We look for the pressure that gives HfMoN2 (P-6m2) a mean nearest-neighbour distance of 2.2037 Å, within 0.0010 Å. Each run is a PBE calculation in GPAW. Runs were possible at a fixed set of settings only. These were 0, 3, 6, 9 and 12 GPa.

At 0 GPa, the calculation gives 2.2104 Å.
The current value is too high. Here the physics helps, since pressure usually brings the atoms closer together. The next setting is therefore 6 GPa. It gives 2.1968 Å.
A straight line through the last two runs hits the target at about 3.0 GPa. The nearest available setting is 3 GPa. It gives 2.2035 Å.
That is within the tolerance, and the search ends.